Finding the shear strain between [1-100] and [0001] that gives LiNbO3 (R3c) a chosen band gap

The goal is to find the shear strain between [1-100] and [0001] that gives LiNbO3 (R3c) a band gap of 3.387 eV, within 0.007 eV. Calculations with PBE in VASP are used for this. Runs are possible only at the following settings: 0, +2.25, +4.5 and +6.75 %.

The first run, at 0 %, gives 3.509 eV.

A value above the target at the end of the range leaves only one direction open. The run with +2.25 % comes next and gives 3.462 eV.

A linear estimate from the last two runs puts the target near +5.8 %. The closest setting I can use is +6.75 %. The result there is 3.368 eV.

The results at +2.25 % and +6.75 % are on opposite sides of the target. I therefore chose +4.5 %, which lies between them. The result is 3.401 eV.

Between +4.5 % and +6.75 % there is no further setting. The target of 3.387 eV lies between their two results. Still, both are outside the tolerance. Of the two, +4.5 % comes closest with 3.401 eV. A linear estimate gives about +5.5 % for the target.